Choice of share of In replaced by Ga for a target maximum zone-centre vibration frequency of InAs (zinc blende)

Target: a maximum zone-centre vibration frequency of 227 cm⁻¹ for InAs (zinc blende), within 3 cm⁻¹. The share of In replaced by Ga is varied, and each run is calculated with PBEsol in VASP 6.6.1. Runs can be made at 0, 25, 50, 75 and 100 % and at no other settings.

We start at 0 % and obtain 209 cm⁻¹.
With the value of the first run too low at the extreme setting, the search can proceed in one direction only. It continues with 25 %, giving 227 cm⁻¹.
This satisfies the target within tolerance, and the search ends.